One at a time, 12 crystals that contain phosphorus are calculated with PBE in GPAW 26.7.0 until one has a density of states near the Fermi level of 0.28 states/eV per atom, within 0.03 states/eV per atom.

Values of volume per atom for the candidates come from earlier calculations and are given below.

```json
[
  {"candidate": "TiCrP", "structure": "P-62m", "volume per atom (Å³)": 12.822},
  {"candidate": "Li2HfCoP2", "structure": "P-4m2", "volume per atom (Å³)": 16.383},
  {"candidate": "CrP", "structure": "Pnma", "volume per atom (Å³)": 12.171},
  {"candidate": "CsTi2P2", "structure": "I4/mmm", "volume per atom (Å³)": 26.691},
  {"candidate": "VMnP", "structure": "P4/nmm", "volume per atom (Å³)": 12.209},
  {"candidate": "Ga4Sb3P", "structure": "P-43m", "volume per atom (Å³)": 27.582},
  {"candidate": "TaReMo2P4", "structure": "Pmm2", "volume per atom (Å³)": 14.803},
  {"candidate": "YCoCuP2", "structure": "I-4m2", "volume per atom (Å³)": 14.470},
  {"candidate": "Cu2PF", "structure": "P-4m2", "volume per atom (Å³)": 14.627},
  {"candidate": "Zr2P2S", "structure": "P-3m1", "volume per atom (Å³)": 18.932},
  {"candidate": "ZnSi2GeP4", "structure": "I-4", "volume per atom (Å³)": 20.119},
  {"candidate": "YPbPSe", "structure": "P4/mmm", "volume per atom (Å³)": 26.017}
]
```

Earlier results suggest a rule for crystals that contain phosphorus. Those with a larger volume per atom mostly show a lower density of states near the Fermi level, and the next candidate is picked accordingly.

1. VMnP is calculated first and gives 0.78 states/eV per atom.
2. Since the value is too high, YPbPSe is chosen for its larger volume per atom of 26.017 Å³. Its result is 0.04 states/eV per atom.
3. On a linear estimate the target needs a volume per atom of about 21.539 Å³. Among the remaining candidates, ZnSi2GeP4 is closest at 20.119 Å³. Its result is 0.24 states/eV per atom.
4. Joining the last two points with a straight line gives a volume per atom near 18.939 Å³. Zr2P2S, with 18.932 Å³, is nearest among the rest and gives 0.30 states/eV per atom.

Having found the crystal that meets the target, the search stops after four runs.